This search looks for the biaxial strain in the (001) plane that brings the volume per atom of GaAg6Bi (Pmm2) to 19.848 Å³, to within 0.006 Å³, using SevenNet-0 in SevenNet. Runs are available at -2.25, -1.5, -0.75 and 0 % and at no other settings.

The search begins at −0.75 %, where the result is 19.860 Å³. So far the result is too high. Physics offers a guide here: stretching a crystal usually gives it more volume. Following that hint, the next run uses −1.5 % and yields 19.832 Å³. Settings −1.5 % and −0.75 % sit next to each other in the available range, and the target of 19.848 Å³ falls between their results. Neither is close enough to count, however. The best that can be offered is −0.75 %, which gives 19.860 Å³, together with a linear estimate of about −1.07 % for where the target would be reached.